### A crystal of the required density of states near the Fermi level among crystals of space group P4/mmm that contain carbon

Using PBE in SIESTA 5.4.2, we calculated the density of states near the Fermi level of one candidate at a time, looking among 12 crystals of space group P4/mmm that contain carbon for a value of 0.70 states/eV per atom within 0.02 states/eV per atom. The calculations started from structures that had been relaxed with PBEsol.

The mean atomic mass of each candidate was already known and was listed in the table below.

\begin{tabular}{lr}
\hline
candidate & mean atomic mass (u) \\
\hline
ZrHfCN & 73.9 \\
HfTiC2 & 62.6 \\
TiNbCN & 41.7 \\
HfTaC2 & 95.9 \\
TiCo6AgC2 & 53.3 \\
LiTiCo6C2 & 43.2 \\
Mn6AlNiC2 & 43.9 \\
Zr3HfC4 & 62.5 \\
Mn6GeSnC2 & 54.5 \\
HfNbC2 & 73.9 \\
Hf2CN & 95.7 \\
Mn6AlCuC2 & 44.4 \\
\hline
\end{tabular}

The choice was guided by earlier results for crystals of space group P4/mmm that contain carbon: among them, a higher mean atomic mass mostly came with a lower density of states near the Fermi level. Starting with HfNbC2, we found a density of states near the Fermi level of 0.30 states/eV per atom. Since the value was below the target, the search moved to a lower mean atomic mass with Mn6AlCuC2, at 44.4 u, which gave 0.70 states/eV per atom. This crystal met the target within the tolerance, and the search ended after two runs.